There are 9 candidates, all of them crystals of three elements. We want one with a volume per atom of 30.967 Å³, accurate to 0.500 Å³. The calculations use PET-OMat-S, run in UPET.

Each candidate's mean atomic mass is given below. These values are known before the search begins.

| candidate | structure | mean atomic mass (u) |
|---|---|---|
| WTeO6 | R-3 | 50.93 |
| GaNiO3 | R-3 | 35.28 |
| GaAlSb2 | P2/m | 85.06 |
| CaMoO4 | I4_1/a | 33.34 |
| ZnBe4Ag | F-43m | 34.88 |
| Al4As3P | Pmm2 | 45.46 |
| ScNbGa2 | P4/mmm | 69.33 |
| Sr4Ti3O10 | I4/mmm | 38.47 |
| Li2AgPb | F-43m | 82.24 |

For crystals of three elements, earlier results link the mean atomic mass to the volume per atom. A higher mean atomic mass mostly comes with a larger volume per atom. The search follows this trend. The search begins with ScNbGa2, which gives 17.555 Å³. That value is too low. A higher mean atomic mass should help, so we try GaAlSb2 (85.06 u). The result is 30.625 Å³. The value matches the target within the tolerance. This crystal is the one sought, found after two runs.